This exercise finds the share of As replaced by P giving AlInAs2 (P-4m2) a lattice parameter c of 5.9630 Å, within 0.0100 Å. All runs are MACE-MPA-0 calculations in MACE. The choice of settings is limited to 0, 25, 50, 75 and 100 %.

Starting at 75 % gives 5.7756 Å. The result falls short of the target. A second run at 100 % is needed to see the trend, and it yields 5.7275 Å. The result moved away from the target, so we switch to 50 % on the other side and get 5.8339 Å.

The last step went the right way but not far enough. The next run, at 25 %, gives 5.8958 Å. Still on the same side of the target, we go on to 0 %. This gives 5.9687 Å. The value is close enough to the target, so the search ends after five runs. For exactly 5.9630 Å, interpolation between the runs gives a setting of about 2.0 %.